Our task is to find, among 15 crystals that contain gallium, a crystal with a transverse speed of sound of 4.6 km/s, within 0.1 km/s. Each candidate is calculated in turn with PET-OMat-S, using UPET 0.3.1. The mean atomic mass of each candidate is known beforehand and is listed below.

```
candidate      structure  mean atomic mass (u)
GaAgSe2            P-4m2                  83.9
Ga2IrRu           P4/mmm                 108.2
Ga3AlN4            P-43m                  36.5
Li2Ga2Te3Se         Fmm2                  76.9
AlGaBi2            I-42d                 128.7
AlGa5As5P             Pm                  65.1
GaAs           NiAs type                  72.3
Ga3InAs2N2            Pm                  62.7
ZnGaCuS3              Cm                  49.1
Ce2GaSb4As          Cmmm                 114.0
MgMn6AlGa2As3      P-6m2                  57.3
AlGa2B3N6           P31m                  23.6
GaIn4P5              R3m                  68.4
Al3GaSbAs3           R3m                  62.1
Y2ScGaN4           P-42m                  43.6
```

Within crystals that contain gallium, earlier results show that a lower transverse speed of sound is mostly found together with a higher mean atomic mass, and we let this guide the choice.

The search opens with GaAgSe2, whose calculated transverse speed of sound is 1.8 km/s.

Since the value is too low, the search turns to a lower mean atomic mass, choosing AlGa2B3N6 (23.6 u). It gives 5.2 km/s.

The straight line through the two most recent results reaches the target at a mean atomic mass of about 34.2 u. Choosing the nearest remaining crystal, Ga3AlN4 with 36.5 u, we find 4.6 km/s.

The result lies close enough to the target of 4.6 km/s, and this crystal is therefore the one sought.